Target: a change in volume per atom of -2.5 %, within 0.2 %, from a pool of 10 point defects in crystals that contain selenium. Each run covers one candidate, using SG4 in VASP 6.6.1.

For each candidate, the distance to the site's neighbours from earlier calculations is as follows.

| candidate | crystal structure | defect | mean distance to neighbours (Å) |
|---|---|---|---|
| Cu2ZnSnSe4 | I-42m | Hf-doped, cell of 40 atoms | 2.53 |
| MgSe | zinc blende | Sn-doped, cell of 54 atoms | 2.83 |
| Ti5Se4 | I4/m | S-doped, cell of 27 atoms | 2.49 |
| InCuSe2 | I-42d | 10% W | 2.40 |
| GaInCuAgSe4 | I-4 | Cd-doped, cell of 32 atoms | 2.64 |
| CdAg2SnSe2S2 | Fmm2 | O-doped, cell of 32 atoms | 2.24 |
| MgCu2SiSe4 | Pmn2_1 | S-doped, cell of 32 atoms | 2.28 |
| In2CuAgTe2Se2 | C2 | Sb-doped, cell of 32 atoms | 2.69 |
| CdAg2SnSeS3 | Cm | 16.7% Cl | 2.81 |
| In2Ni3Se2 | R-3m | S-doped, cell of 28 atoms | 2.14 |

For point defects in crystals that contain selenium, earlier results mostly pair a larger distance to the site's neighbours with a larger change in volume per atom. Candidates are picked with this in mind.

We start with Hf-doped Cu2ZnSnSe4, which gives -0.3 %.

With the result too high, we turn to O-doped CdAg2SnSe2S2, which has a smaller distance to the site's neighbours (2.24 Å). Result: -2.5 %.

The search is therefore over: this crystal meets -2.5 %.